# Search over biaxial strain in the (100) plane for a wanted minimum direct gap of Hf2SiSnO8 (I-4m2)

Here the biaxial strain in the (100) plane is varied until the calculated minimum direct gap of Hf2SiSnO8 (I-4m2) lies within 0.04 eV of 3.27 eV. All runs use PBEsol in the unnamed plane-wave code. The available settings are 0, +1.5, +3 and +4.5 %, and runs at any other setting are not possible.

The initial run is made at 0 % and returns 3.48 eV.

With the starting setting at the edge of what is available and its result above the target, the search can only proceed in one direction. It moves to +1.5 %, where the calculation returns 3.28 eV. Since the result falls inside the tolerance, the search is complete after two runs.